### Which of the crystals of space group P3m1 has the maximum zone-centre phonon frequency without LO shift we want

The question is which of 11 crystals of space group P3m1 has a maximum zone-centre phonon frequency without LO shift of 414.6 cm⁻¹, within 20.0 cm⁻¹. I calculated the maximum zone-centre phonon frequency without LO shift for one candidate at a time, with MACE-MPA-0 in MACE 0.3.16. From earlier calculations we have the mean nearest-neighbour distance for each candidate:

\begin{tabular}{lr}
\hline
candidate & mean nearest-neighbour distance (Å) \\
\hline
Si4GeC5 & 1.909 \\
GeSn2C & 2.337 \\
ZnSn3S4 & 2.543 \\
ZrHfSnO6 & 2.206 \\
HfMoC & 2.177 \\
Co3Ni4Cu & 2.475 \\
TaNb2CN2 & 2.238 \\
GaIn5As5N & 2.530 \\
LaYGa2O6 & 2.174 \\
Mo2Si3C5 & 1.916 \\
TaWMoC3 & 2.147 \\
\hline
\end{tabular}

Earlier results tell us something about crystals of space group P3m1. When the mean nearest-neighbour distance is larger, the maximum zone-centre phonon frequency without LO shift is mostly lower. I relied on that.

The search began with Co3Ni4Cu. That gives 274.4 cm⁻¹. This falls short. TaNb2CN2 has a smaller mean nearest-neighbour distance, 2.238 Å, so I tried it next. It gives 530.1 cm⁻¹. A straight line through the last two points suggests a mean nearest-neighbour distance of about 2.345 Å. So I took GeSn2C, at 2.337 Å, the closest remaining match. That gives 492.2 cm⁻¹. The short answer is that the search found nothing. In total it took three runs. Based on what we computed and on the search rule, the mean nearest-neighbour distance we need lies between 2.337 Å and 2.475 Å. I went through the candidates we had not tried yet. None of them has a mean nearest-neighbour distance in that range. The best we got was 492.2 cm⁻¹, for GeSn2C.